Our task is to find, among 13 crystals that contain platinum, a crystal with a mean nearest-neighbour distance of 1.9931 Å, within 0.0400 Å. Each candidate gets its own PBEsol calculation in VASP 6.6.1.

The mean atomic mass is known for each crystal, and we list it below:

```
candidate      structure  mean atomic mass (u)
Ta3Pt5W2          P4/mmm                188.59
CoPtAsP             Pmm2                 89.98
LiGaInPt           F-43m                 96.64
PdPtTe4             P2/m                135.32
PtPN3               Amm2                 53.61
MgPt3O6             Cmmm                 70.55
Pd4PtRuBi6           R-3                164.64
Nb2NiPt             P2/m                109.90
Ta6AlPt            P-4m2                163.47
K2PtI6            P4/mnc                114.96
Ti3Co4Pt            R-3m                 71.80
LiInPtPb           F-43m                131.01
MgPtSb      half-Heusler                113.72
```

Earlier results for crystals that contain platinum show that those with a higher mean atomic mass mostly have a larger mean nearest-neighbour distance. We use that to pick which candidate to try.

The first candidate is Pd4PtRuBi6, which gives 2.7575 Å. The result is above the target, so we go for a lower mean atomic mass. With Ti3Co4Pt, at 71.80 u, we get 2.3966 Å. Too high. We move to a lower mean atomic mass and take PtPN3, whose mean atomic mass is 53.61 u. It gives 1.7098 Å. Fitting a straight line to the last two results, we land at a mean atomic mass of roughly 61.11 u. Among those left, MgPt3O6 is closest with 70.55 u, and it gives 2.0089 Å. The calculation for MgPt3O6 gives 2.0089 Å, and that meets the target.